Among 12 crystals with the Heusler structure, the task is to identify a crystal whose minimum optical phonon frequency equals 226.2 cm⁻¹ within 6.0 cm⁻¹. Each candidate in turn is calculated with LDA in SIESTA 5.4.2. The following table gives the mean atomic mass of each candidate, which is known beforehand.

| candidate | mean atomic mass (u) |
|---|---|
| CsNa2Bi | 97.0 |
| TiAlRu2 | 69.2 |
| FeOs2Sn | 138.8 |
| TiTaRu2 | 107.7 |
| Li2CdPb | 83.4 |
| Al2CoPt | 77.0 |
| VAlFe2 | 47.4 |
| LiAl2Ni | 29.9 |
| Al2CoRh | 54.0 |
| LiSc2Rh | 49.9 |
| LiAl2Cu | 31.1 |
| Li2CdSi | 38.6 |

Earlier results for crystals with the Heusler structure indicate that a higher mean atomic mass mostly goes together with a lower minimum optical phonon frequency. The choice of candidates was based on this. The first calculation is made for FeOs2Sn and gives 138.0 cm⁻¹. This is too low, so a crystal with a lower mean atomic mass is tried next: Li2CdPb, whose mean atomic mass is 83.4 u. It gives 85.3 cm⁻¹. The result for Li2CdPb moved away from the target, contrary to the rule of thumb, which shows that the mean atomic mass is not the only factor. The search nevertheless continues. Since the result lies below the target, the next candidate should have a lower mean atomic mass. This is LiAl2Ni, with 29.9 u, and its calculation gives 225.2 cm⁻¹. This value meets the target within the tolerance, so this crystal is the one being looked for.